# Setting the density of Si2GeSn (P-4m2) by biaxial strain in the (001) plane

The goal is the biaxial strain in the (001) plane at which Si2GeSn (P-4m2) has a density of 4.09 g/cm³, to within 0.01 g/cm³. Each run uses WC in SIESTA. The available settings are -2, -1, 0, +1 and +2 %. No others can be computed.

A first calculation at +1 % gives 4.14 g/cm³.

Current value: too high. Because stretching a crystal usually lowers its density, we move to +2 %. Result: 4.09 g/cm³. That is within the tolerance, so no further run is needed. Total: two runs.